Searching crystals that contain ruthenium for a target mean nearest-neighbour distance

Among 11 crystals that contain ruthenium, I want one whose mean nearest-neighbour distance is 2.65 Å, within 0.01 Å. I run PBE in CP2K, one candidate after another. The mean atomic mass is known in advance for all candidates:

```
candidate,structure,mean atomic mass (u)
TaRu,CsCl type,141.0
NiRuSi4,R-3m,45.4
CoNiRuSi6,P3m1,43.0
TaRuSb,half-Heusler,134.6
IrRuSiGe,Pmn2_1,98.5
Nb3V3Ru2,R3m,79.2
CoNi2RuSi8,P2/m,41.8
Al6Co2RhRu3,Cm,57.2
Al6Cu2Ru,Cmcm,43.3
BaSrHfRuO6,F-43m,60.1
RuSb4,P2_1/c,117.6
```

Previous results for crystals that contain ruthenium link mean atomic mass and mean nearest-neighbour distance. Those with a higher mean atomic mass mostly have a larger mean nearest-neighbour distance, and I choose on that basis.

I begin with Al6Cu2Ru and get a mean nearest-neighbour distance of 2.52 Å. That is below the target. Next is Nb3V3Ru2, with a higher mean atomic mass of 79.2 u. Result: 2.65 Å. This crystal meets the target. Done after two runs.